The task is to pick, from 9 crystals of space group P3m1 that contain oxygen, a crystal whose density is 6.552 g/cm³, within 0.200 g/cm³. The density is computed with LAK in VASP, one candidate after another. As a guide, the mean atomic mass of all candidates is listed here.

| candidate | mean atomic mass (u) |
|---|---|
| MgZnO2 | 30.4 |
| Zr2HfPb3O9 | 75.1 |
| RbLiSO | 35.1 |
| KLiSO | 23.5 |
| LuYO3 | 62.4 |
| Ga2CO | 41.9 |
| NaLiSO | 19.5 |
| CsLiSO | 47.0 |
| LaYIn2O6 | 55.3 |

Earlier results show that, for crystals of space group P3m1 that contain oxygen, those with a higher mean atomic mass mostly have a higher density. The choice of candidates follows this.

The first candidate, MgZnO2, gives 4.179 g/cm³. The value is below the target. A crystal with a higher mean atomic mass is needed, so I took CsLiSO (mean atomic mass of 47.0 u), and it gives 3.004 g/cm³. CsLiSO does not follow the rule of thumb: its result is further from the target. So other factors besides the mean atomic mass play a role. Since the result is too low, I moved to a crystal with a higher mean atomic mass, namely LuYO3 (62.4 u), which gives 7.669 g/cm³. A straight line through the last two results puts the target at a mean atomic mass of about 58.7 u. Of the remaining candidates, LaYIn2O6 is closest, at 55.3 u, and it gives 6.552 g/cm³. That does it: LaYIn2O6 gives 6.552 g/cm³, close enough to 6.552 g/cm³. The search took four runs.